# Looking for a crystal with a chosen change in volume per atom among iridium-doped crystals

In this part I wanted to find out which of 13 iridium-doped crystals has a change in volume per atom of 1.371 %, within 0.100 %. I calculated the change in volume per atom for one candidate at a time with HSE06 in the unnamed code.

The following table shows the distance to the site's neighbours of the candidates, as known from earlier calculations.

```
candidate,crystal structure,defect,mean distance to neighbours (Å)
SnS,Pnma,"Ir-doped, cell of 32 atoms",2.384
AlPt,P2_13,"Ir-doped, cell of 32 atoms",2.578
SiO2,P3_221,"Ir-doped, cell of 27 atoms",1.882
Si3N4,P6_3/m,"Ir-doped, cell of 42 atoms",1.959
Al6CoRh2Ru3,Cmmm,"Ir-doped, cell of 48 atoms",2.595
Al2Ru,Fddd,"Ir-doped, cell of 48 atoms",2.653
AlRu,CsCl type,"Ir-doped, cell of 32 atoms",2.567
AlFeCo2,Heusler,"Ir-doped, cell of 32 atoms",2.534
Au,fcc,"Ir-doped, cell of 27 atoms",2.883
Hf4Co7Ge6,Im-3m,"Ir-doped, cell of 34 atoms",2.542
Al,Immm,"Ir-doped, cell of 48 atoms",2.757
TaAlCo2,Heusler,"Ir-doped, cell of 32 atoms",2.631
HfO2,P4_2/nmc,"Ir-doped, cell of 24 atoms",1.995
```

My choice was guided by a trend in earlier results for iridium-doped crystals: those with a larger distance to the site's neighbours mostly have a smaller change in volume per atom.

1. The first candidate I calculated was Ir-doped AlRu, and its change in volume per atom came out as 0.667 %.
2. Because the result was too low, I looked for a smaller distance to the site's neighbours and chose Ir-doped SnS at 2.384 Å. I got -0.962 %.
3. The result of Ir-doped SnS went against the trend I had assumed, which means the distance to the site's neighbours does not explain everything. I continued with the remaining candidates. Because the result was too low, I looked for a smaller distance to the site's neighbours and chose Ir-doped Si3N4 at 1.959 Å. I got 1.340 %.

I took this crystal as the answer, having made three runs.